# Tuning the electronic permittivity of TaNbV2O10 (Pm) by biaxial strain in the (100) plane

To establish the biaxial strain in the (100) plane at which the electronic permittivity of TaNbV2O10 (Pm) equaled 4.946 to within 0.020, a series of r2SCAN calculations was run in the unnamed plane-wave code. Only the settings -2.4, -1.2, 0, +1.2 and +2.4 % were available for the calculations.

At -2.4 %, the initial run resulted in 4.835. Since the opening run at an outermost setting fell short of the target, the search continued on the one remaining side, with -1.2 %, which yielded 4.951. With this value within the tolerance, the search ended.